Calculations with PET-OMAD-S in UPET were used to determine at which biaxial strain in the (11-20) plane the strain normal to the plane of Al2GaAs3 (P3m1) comes to 1.1 %, within 0.2 %. Runs are available at -2, -1, +1 and +2 % and at no other settings, which means the setting in question can only be one of these.

At +1 %, the first value obtained is −0.6 %. It is known that a crystal that is stretched in a plane usually gets thinner across it. With the current value too low, this pointed the search toward −1 %, and the run there gave 0.6 %.

A linear estimate from the last two results places the target near −1.8 %. The closest setting available is −2 %, where the value is 1.4 %. Although 1.1 % falls between the results of the adjacent settings −2 % and −1 %, neither lies within the tolerance, so the search ends without a match. The best available setting is −2 %, giving 1.4 %, and interpolating linearly between the two results gives about −1.6 %.